The question is at which biaxial strain in the (11-20) plane the band gap of GaN (wurtzite) comes to 1.23 eV to within 0.03 eV. It is answered by calculations with WC in FLEUR. The crystal structures had been relaxed beforehand with PBE. Calculations can be carried out at the following settings only: -1.2, 0, +1.2 and +2.4 %.

The first run is made at 0 % and gives 1.64 eV. The value exceeds the target, and one run does not show which way to go, so -1.2 % is tried next. It gives 1.73 eV.

Wrong direction. A run on the opposite side, at +1.2 %, returns 1.44 eV. A straight line through the last two runs reaches the target at about +2.9 %. The nearest available setting is +2.4 %, which gives 1.23 eV. That lies within the tolerance, and no further runs are needed.